Screening crystals that contain lutetium by bulk modulus

There are 14 crystals that contain lutetium to choose from. We want one whose bulk modulus is 38 GPa, to within 3 GPa. The bulk modulus is calculated for each candidate in turn, with MACE 0.3.16 at the MACE-MPA-0 level. Earlier calculations cover the volume per atom of each candidate. The values are collected in this table.

```
candidate      structure  volume per atom (Å³)
LuNiPtSi2           I4mm                 15.85
Na2LaLuS4           C2/m                 24.00
LuIn2N3             Immm                 12.97
LuTaO4                P1                 12.79
LuScTi2O6          P-3m1                 12.07
LuScGe2O7             C2                 13.22
LuInN2            P4/mmm                 13.03
LuScO3               R3m                 13.26
La3Lu4YO12            Pm                 14.38
LaLu2YB16             Pm                 10.21
LuScO3                R3                 12.73
Lu2O3              P-3m1                 12.70
LaLuSc2Al4O12       C2/m                 11.44
LaLuSc2O6             R3                 14.62
```

In earlier results for crystals that contain lutetium, candidates whose volume per atom is larger mostly have a bulk modulus that is lower. We rely on this when choosing. For LaLuSc2O6, the first candidate, we get 114 GPa. This is too high. So we pick a crystal with a larger volume per atom: Na2LaLuS4, at 24.00 Å³. It gives 38 GPa. This crystal matches the target within the tolerance. The search is done.